A worked example: strain along [110] under uniaxial stress and the uniaxial stress of Ga4SbAs3 (P-43m)

Here we search for one setting. What strain along [110] under uniaxial stress brings the uniaxial stress of Ga4SbAs3 (P-43m) to -2.95 GPa? We accept any result within 0.30 GPa. The runs use GPAW with PBEsol. We can only run the calculation at a fixed set of settings. These are -3, -1.5, +1.5 and +3 %.

The first run is at +3 %. It gives 2.72 GPa. So far the value is too high. Since more stretching needs more tensile stress, the search moves to -1.5 %. That run gives -1.48 GPa.

From a straight line through the last two results, we expect the target near -3.1 %. The nearest setting on offer is -3 %. There we get -3.14 GPa. The result lies within the tolerance. The search is over after three runs.